Task: find the strain along [001] under uniaxial stress that brings the band gap of CdTe (zinc blende) to 1.83 eV (tolerance 0.01 eV). Method: B3LYP+D3(BJ), program: the unnamed code. The structures used here are those relaxed with PBEsol. The set of settings for which results can be obtained is limited to 0, +1.2, +2.4 and +3.6 %.

At 0 %, the first run yields 1.89 eV.

The first run, made at the end of the available range, gave too high a value. This leaves the settings on one side only. Of these, +2.4 % is next, and it yields 1.83 eV.

The deviation from the target 1.83 eV is within the tolerance. The search ends here.